For AlCuPt2 (P4/mmm), we vary the strain along [001] under uniaxial stress and calculate the minimum optical phonon frequency with LDA in SIESTA until it meets 89.43 cm⁻¹, within 0.50 cm⁻¹. Only the settings 0, +1.2, +2.4 and +3.6 % are available for runs.

We start at +3.6 % and obtain 88.28 cm⁻¹. An extreme setting gives the first value, and that value is too low. The search therefore continues on the one remaining side with +1.2 %, which returns 95.57 cm⁻¹.

Since the runs at +1.2 % and +3.6 % bracket the target, we try +2.4 % in between and obtain 89.63 cm⁻¹. With the result inside the tolerance around the target of 89.43 cm⁻¹, the search finishes after three runs. Interpolating between the runs puts exactly 89.43 cm⁻¹ at about +2.58 %.